# Finding the biaxial strain in the (0001) plane that gives Ga3AlN4 (P3m1) a target minimum direct gap

The target is a minimum direct gap of 2.247 eV for Ga3AlN4 (P3m1), with a tolerance of 0.020 eV. We vary the biaxial strain in the (0001) plane and compute each setting with PBEsol in FLEUR. We restrict the calculations to the settings 0, +1, +2 and +3 %, since the setup admits no others.

We start at 0 % and obtain 2.299 eV. An extreme setting opens the search, and its result exceeds the target. The remaining candidates therefore all lie on one side. The protocol now runs +2 % and records 2.101 eV. The target lies between the results at 0 % and +2 %, so we run next at +1 %, between them. It gives 2.249 eV. This lies within the tolerance, and the search ends after three runs. Exactly 2.247 eV would follow at about +1.01 %, by interpolation between the runs.